## Finding the pressure that gives Si3Ge4Sn (Amm2) a target change in volume per atom

For Si3Ge4Sn (Amm2), I want the pressure that puts the change in volume per atom at −2.417 %, within 0.200 %. The runs use GFN1-xTB in tblite 0.8.0. I could only run the calculations at 1, 2, 3 and 4 GPa.

The run at 4 GPa comes first and gives −4.708 %. The first run uses the setting at one end of the range and gives a value that is too low. Only settings on one side remain, so 3 GPa comes next. It gives −3.667 %. A linear estimate gives about 1.8 GPa. The nearest setting to that is 2 GPa, where the result is −2.534 %. This falls within the tolerance, so I ended the search.